This section determines which strain along [0001] under uniaxial stress brings the density of LaNiSnH2 (P6_3/mmc) to 7.05 g/cm³ within 0.01 g/cm³, using r2SCAN in the unnamed code. Calculations are available only at -3, -1.5, 0, +1.5 and +3 %.

A first calculation at +1.5 % yields 7.07 g/cm³. It is known that stretching a crystal usually lowers its density. Given a result that is too high, the search continued with +3 %, which gave 7.01 g/cm³. The neighbouring settings +1.5 % and +3 % give results on either side of 7.05 g/cm³, both outside the tolerance. No setting in the search satisfies it. The best available is +1.5 %, with 7.07 g/cm³, while a linear estimate puts the target at about +2.0 %.